The task is to find the biaxial strain in the (100) plane that brings the density of BaCaZrHfO6 (I-4) to 6.447 g/cm³ within 0.008 g/cm³. I use r2SCAN in VASP 6.6.1 for each run. For the calculations, I am limited to -1, -0.5, 0, +0.5 and +1 %.

I start at 0 %, which gives 6.533 g/cm³.

+1 % is the next setting I try, because the value is too high and stretching a crystal usually lowers its density. It yields 6.452 g/cm³.

That is within tolerance: +1 % gives 6.452 g/cm³. I made two runs to get here.